## Biaxial strain in the (0001) plane and the mean nearest-neighbour distance of Zn2CdS3 (R3)

The question addressed here is at which biaxial strain in the (0001) plane the mean nearest-neighbour distance of Zn2CdS3 (R3) comes to 2.3732 Å within 0.0020 Å. Calculations with PBE in VASP provide the answer. Runs can be carried out at -2, -1, 0, +1 and +2 %, and at no other setting.

The first run, at 0 %, gives 2.3900 Å. The value obtained so far is too high. Since stretching a crystal usually moves its atoms apart, the next run uses −2 %, which gives 2.3726 Å. With the result inside the tolerance, the search is complete after two runs.